### Setting biaxial strain in the (001) plane so that TiO2 (rutile) has the wanted density

PBEsol calculations in VASP are used to find the biaxial strain in the (001) plane at which TiO2 (rutile) has a density of 4.06 g/cm³, to within 0.01 g/cm³. The available settings are 0, +1.2, +2.4 and +3.6 %, and no runs can be made at other values.

Initial setting 0 % gives 4.27 g/cm³.

The value so far is too high. Since stretching a crystal usually lowers its density, the next setting is +1.2 %, which gives 4.20 g/cm³.

A straight line through the last two runs reaches the target at about +3.6 %. Nearest available setting: +3.6 %, giving 4.06 g/cm³.

This meets the target within the tolerance, and no further runs are needed.